The question is at which biaxial strain in the (10-10) plane the volume per atom of CdZnS2 (P3m1) reaches 22.883 Å³, within 0.060 Å³. This is answered by calculations with PBE in VASP. Only a fixed set of settings can be used for the runs, namely -2.4, -1.2, 0, +1.2 and +2.4 %.

At 0 %, a value of 23.056 Å³ is obtained. The value so far is too high. Since stretching a crystal usually gives it more volume, the next run uses -2.4 %, which gives 22.492 Å³. From a straight line through the two most recent results, the target should be met near -0.7 %. The run was made at -1.2 %, the nearest possible setting, giving 22.769 Å³. Between the adjacent settings -1.2 % and 0 %, the result passes through the target of 22.883 Å³, but both values miss it by more than the tolerance. The best available setting is therefore -1.2 %, with 22.769 Å³. A linear estimate puts the crossing at about -0.7 %.